# Pressure required for a target mean nearest-neighbour distance in GaN (wurtzite)

At which pressure does the mean nearest-neighbour distance of GaN (wurtzite) come to 1.940 Å, within 0.001 Å? Calculations with PET-OMat-S in UPET 0.3.1 are used to answer this. Only the following settings can be computed: 0, 2.5, 5 and 7.5 GPa.

The search begins at 0 GPa, which gives 1.967 Å. The value so far is too high. Since pressure usually brings the atoms closer together, the next setting is 2.5 GPa, which gives 1.958 Å.

The last two runs define a straight line that meets the target at about 7.5 GPa. Running at the nearest available setting, 7.5 GPa, gives 1.940 Å. The value falls inside the tolerance, which ends the search.